# Matching a required electron affinity within a set of films with (010) faces

This search targets an electron affinity of 2.1 eV (within 0.1 eV) among 13 films with (010) faces. I calculate candidates one by one with LDA in CP2K 2026.2. All structures were relaxed with PBE prior to the calculations reported here.

For each candidate, earlier calculations provide the band gap, which I list below.

| candidate | crystal structure | film | band gap (eV) |
|---|---|---|---|
| ScAl3N4(010) | Cm | 6.5 Å | 2.5 |
| CdSn2Te2Se(010) | P2_1/m | 4.4 Å | 0.8 |
| AlTlAsP(010) | Pm | 14.6 Å | 0.6 |
| ScHO2(010) | Pnma | 8.1 Å | 3.8 |
| Al3Ga3Bi2SbAs3(010) | Cm | 19.2 Å | 0.3 |
| Si3Ge3Sn2C2(010) | Cm | 3.8 Å | 0.8 |
| GaIn3Sb4(010) | Cm | 11.6 Å | 0.4 |
| Ag2O3(010) | Fdd2 | 9.7 Å | 0.2 |
| Ge2N2O(010) | Cmc2_1 | 5.8 Å | 1.5 |
| ZnCd3Se2S2(010) | Cm | 8.4 Å | 1.5 |
| SiGe2Pb(010) | Cm | 4.2 Å | 0.4 |
| SiGe(010) | Cm | 7.9 Å, H-capped | 1.2 |
| Zn4TeSeS2(010) | Cm | 6.1 Å | 2.0 |

In earlier results for films with (010) faces, candidates with a larger band gap mostly showed a smaller electron affinity. I choose the next candidate accordingly.

I begin with Ge2N2O(010) and find an electron affinity of 5.2 eV. With the result above the target, I move to ScHO2(010), whose band gap of 3.8 eV is larger. The calculation gives 2.1 eV. I therefore take this crystal as the one I was looking for, since its result meets the target within the tolerance. In total I made two runs.